This search goes through 11 crystals that contain bismuth to find one with a maximum zone-centre phonon frequency without LO shift of 603 cm⁻¹, within 20 cm⁻¹. The maximum zone-centre phonon frequency without LO shift is calculated with PET-OMat-S in UPET, one candidate at a time. Earlier calculations give the bulk modulus of each candidate, listed in the table below.

| candidate | bulk modulus (GPa) |
|---|---|
| Ca6BiSbN2 (Fm-3m) | 55 |
| InBi (P4/nmm) | 39 |
| Cu3Bi (Pmmn) | 87 |
| PtBi (NiAs type) | 107 |
| NiPdBi2 (P-3m1) | 88 |
| NbAg2BiO6 (R-3) | 136 |
| In2Au2Bi (P3m1) | 47 |
| CuAuBiSb (P3m1) | 74 |
| NbBiO4 (Cmmm) | 149 |
| Sc2TiBiO6 (R3) | 131 |
| SrAg2BiP (I4mm) | 48 |

What do earlier results for crystals that contain bismuth tell us? Mostly, a higher bulk modulus goes together with a higher maximum zone-centre phonon frequency without LO shift, and we will let this guide the choice.

To start, we calculate PtBi and obtain 155 cm⁻¹.

That falls short, so the next candidate is NbBiO4, with a higher bulk modulus of 149 GPa. Its result is 716 cm⁻¹.

Next, we draw a straight line through the last two results. It meets the target near a bulk modulus of 141 GPa, so we take NbAg2BiO6, the closest remaining candidate at 136 GPa, and get 690 cm⁻¹.

That is too high, so next is a crystal with a lower bulk modulus: Sc2TiBiO6, at 131 GPa. It gives 601 cm⁻¹.

This is the crystal we were looking for, so the search is finished.